# Determination of the biaxial strain in the (100) plane at which Ti2NbRu4Mo (Pmmm) attains a given volume per atom

For Ti2NbRu4Mo (Pmmm), the volume per atom depends on the biaxial strain in the (100) plane. The aim is to find the setting that gives 14.56 Å³ within a tolerance of 0.03 Å³, and r2SCAN calculations in the unnamed code are used for this. It is assumed that runs are possible at -3.6, -2.4, -1.2 and 0 % and at no other settings.

A starting value of 14.77 Å³ is obtained at 0 %. The next setting is fixed by the observation that stretching a crystal usually gives it more volume. As the present value is too high, the run is made at -2.4 %. It gives 14.40 Å³. From a linear estimate based on the last two results, the target should be reached near -1.4 %. The run is therefore made at -1.2 %, the closest setting available, and 14.57 Å³ is obtained. The required value, 14.56 Å³, is reproduced within the tolerance, and the search is concluded.